Screening crystals that contain phosphorus for a target maximum zone-centre phonon frequency without LO shift

We search 10 crystals that contain phosphorus for a maximum zone-centre phonon frequency without LO shift of 409.4 cm⁻¹. The tolerance is 10.0 cm⁻¹. Candidates are calculated one after the other with PET-MAD-S 1.6 in UPET.

Earlier calculations provide the following values of volume per atom.

```
candidate    structure  volume per atom (Å³)
K2ZnCdP2         P-6m2                  26.0
Y2PICl2           Pmmm                  29.3
Ru2Mo2P3C         P3m1                  13.1
In5Sb3PN           R3m                  28.8
Cd3AsP            Cmme                  24.8
HfTi3P3C           R3m                  14.6
Ga3AsPN           P3m1                  18.0
Ga5Sb2As2P        Imm2                  24.5
Al5Ga2As5P2        R3m                  22.2
Hg4PTe2Br         Pmm2                  33.3
```

In earlier results for crystals that contain phosphorus, a lower maximum zone-centre phonon frequency without LO shift mostly comes with a larger volume per atom. Candidates are chosen with this in mind.

A first calculation, for Al5Ga2As5P2, gives 448.1 cm⁻¹.

Since the value is too high, we try Cd3AsP. Its volume per atom of 24.8 Å³ is larger. The result is 260.1 cm⁻¹.

Linear estimate: a volume per atom of about 22.7 Å³. Nearest remaining candidate: Ga5Sb2As2P, at 24.5 Å³. Result: 337.1 cm⁻¹.

The search ended without a match. The results so far and the search rule place the wanted volume per atom between 22.2 Å³ and 24.5 Å³. No untried candidate falls in that range. The closest result was that of Al5Ga2As5P2, at 448.1 cm⁻¹.